## Search for a target surface energy among films that contain indium

I look among 16 films that contain indium for one with a surface energy of 0.777 J/m², to within 0.040 J/m². Each candidate is calculated in turn with PET-OMat-S in UPET. Earlier calculations give the following mean nearest-neighbour distance for the candidates:

<table>
<tr><th>candidate</th><th>crystal structure</th><th>film</th><th>mean nearest-neighbour distance (Å)</th></tr>
<tr><td>Ga2InAsP2(100)</td><td>Imm2</td><td>8.1 Å</td><td>2.417</td></tr>
<tr><td>AlInP2(11-20)</td><td>R3m</td><td>8.1 Å</td><td>2.404</td></tr>
<tr><td>In5Sb3As2(11-20)</td><td>R3m</td><td>6.7 Å</td><td>2.771</td></tr>
<tr><td>CaAl2InAs(11-20)</td><td>P3m1</td><td>4.4 Å</td><td>2.682</td></tr>
<tr><td>InNiAg(100)</td><td>I4mm</td><td>4.7 Å</td><td>2.638</td></tr>
<tr><td>ScInN2(010)</td><td>C2/m</td><td>4.9 Å</td><td>2.203</td></tr>
<tr><td>In2AsP(100)</td><td>Pmn2_1</td><td>6.4 Å</td><td>2.592</td></tr>
<tr><td>In2SeS(100)</td><td>Pmn2_1</td><td>6.1 Å</td><td>2.503</td></tr>
<tr><td>MgGaInO4(11-20)</td><td>R3m</td><td>5.0 Å</td><td>1.964</td></tr>
<tr><td>Al2GaIn2P5(11-20)</td><td>R3m</td><td>6.0 Å</td><td>2.395</td></tr>
<tr><td>InFeCo2(110)</td><td>Heusler</td><td>4.2 Å</td><td>2.455</td></tr>
<tr><td>GaInAsP(010)</td><td>Cm</td><td>8.3 Å</td><td>2.447</td></tr>
<tr><td>InN(001)</td><td>rock salt</td><td>9.4 Å</td><td>2.329</td></tr>
<tr><td>In2CS(11-20)</td><td>R3m</td><td>5.8 Å</td><td>2.259</td></tr>
<tr><td>InSnBi(100)</td><td>I4mm</td><td>5.4 Å</td><td>3.196</td></tr>
<tr><td>In4CdP4Se(11-20)</td><td>R3m</td><td>6.3 Å</td><td>2.552</td></tr>
</table>

In earlier results for films that contain indium, mean nearest-neighbour distances and surface energies mostly move in opposite directions, a larger mean nearest-neighbour distance with a lower surface energy. That guides which candidate I try.

I start with In2SeS(100): 0.494 J/m².

Below target, so I go to InN(001), with a smaller mean nearest-neighbour distance of 2.329 Å, and get 0.676 J/m².

Linear estimate: a mean nearest-neighbour distance of about 2.232 Å. Among the remaining crystals In2CS(11-20) comes closest at 2.259 Å. It gives 0.766 J/m².

This is the crystal sought. Search finished after three runs.